At what biaxial strain in the (0001) plane does the volume per atom of ScZnAlO4 (R3m) reach 10.64 Å³, within 0.02 Å³? Calculations with rigid-ion Morse in LAMMPS answer this. The available settings are -2, -1, 0, +1 and +2 %. No others can be computed.

We start at -2 % and get 10.45 Å³. Current value: too low. Because stretching a crystal usually gives it more volume, we move to 0 %. Result: 10.65 Å³.

That is within the tolerance, so no further run is needed. Total: two runs. Between the runs, interpolation gives about -0.10 % for exactly 10.64 Å³.